### Matching a target band gap within a set of crystals of four elements

Which of 11 crystals of four elements has a band gap of 1.8 eV (tolerance 0.1 eV)? Candidates are evaluated sequentially with G0W0@HSE06 in VASP. Crystal structures were relaxed beforehand with PBEsol.

Known values of mean atomic mass for all candidates are as follows.

```
candidate           mean atomic mass (u)
AlGaTl2Se4 (I-42m)                   103
Zn2Si2AsP3 (C2)                       44
Zn2Si2As3P (C2)                       55
Zn2AlAgS4 (I-42m)                     49
Sc2TaNbO8 (Immm)                      41
MgZn3Ge2O8 (R-3m)                     35
In2Ag2S3O (Pm)                        70
Mg3ZnGe2O8 (R-3m)                     29
ZrWMoO8 (Cm)                          45
Al2GaInN4 (P3m1)                      37
Cs2AgAsCl6 (Fm-3m)                    66
```

The selection is guided by earlier results for crystals of four elements: in these, the band gap mostly falls as the mean atomic mass rises.

The search starts with ZrWMoO8: 5.0 eV.

The next candidate, In2Ag2S3O, has a higher mean atomic mass of 70 u, chosen because the last result was too high. Its result is 1.8 eV.

With this result, the crystal matching the target of 1.8 eV is found.